HfSe3 (P2_1/m): share of Hf replaced by Zr needed for a given lattice parameter a

At which share of Hf replaced by Zr does HfSe3 (P2_1/m) have a lattice parameter a of 5.414 Å? Tolerance 0.002 Å. Runs use r2SCAN+D3(BJ) in the unnamed plane-wave code. We can compute at 0, 25, 50, 75 and 100 % and at no other settings.

First calculation at 75 % gives 5.421 Å. Value too high so far. Direction unknown, so tried 50 %. Got 5.413 Å. This meets the target of 5.414 Å. Done after two runs. For exactly 5.414 Å, interpolation gives about 53.1 %.